To find which of 15 crystals of four elements came to an effective hole mass of 0.665 mₑ, within 0.050 mₑ, candidates were calculated singly in GPAW with PBEsol.

Below, each candidate is listed with its band gap, taken from earlier calculations.

| candidate | band gap (eV) |
|---|---|
| Y2Al3GaN6 (Cm) | 2.12 |
| CsAg2Br2Cl (Ama2) | 2.14 |
| HfGeSn2P4 (Cm) | 0.35 |
| HfSi2GeO8 (C2/m) | 3.12 |
| CaMnSeS (Cm) | 0.50 |
| PdPt3Se4S4 (P-1) | 0.59 |
| Ba3HfTi2O9 (P-3m1) | 2.15 |
| Al3GaSbAs3 (Pmm2) | 0.81 |
| Tl2SnPbF6 (P4/mmm) | 0.66 |
| Ti4PdPt3Sn4 (P-43m) | 0.74 |
| Al5SbAsP3 (Pm) | 0.57 |
| BeGeAsP (I2_12_12_1) | 0.60 |
| Cs2InBiF6 (Fm-3m) | 1.83 |
| TaCu3SeS3 (R3m) | 1.76 |
| Mg2Cd2TeS3 (P3m1) | 0.36 |

The search was guided by a trend seen earlier for crystals of four elements: where the band gap was larger, the effective hole mass was mostly larger as well.

The search began with HfSi2GeO8, which gave 1.487 mₑ. Since the value exceeded the target, the next candidate was TaCu3SeS3, with a smaller band gap of 1.76 eV. Its result was 0.692 mₑ. As this crystal met the target of 0.665 mₑ, it was taken as the result of the search.